### Number of layers and the energy above the bulk of MoTeSe (P6_3mc)

Target: an energy above the bulk of 0.395 J/m² ± 0.004 J/m² for MoTeSe (P6_3mc). Setting varied: number of layers. Method: rev-vdW-DF2 in Quantum ESPRESSO. Runs are available only at 1, 2, 3 and 4 layers.

At 2 layers, the starting point, the result is 0.428 J/m².

Too high, but one run gives no direction. A second run at 3 layers yields 0.458 J/m².

The direction was wrong. A run at 1 layer, on the opposite side, gives 0.396 J/m².

This meets the target: at 1 layer, the value is 0.396 J/m², after three runs.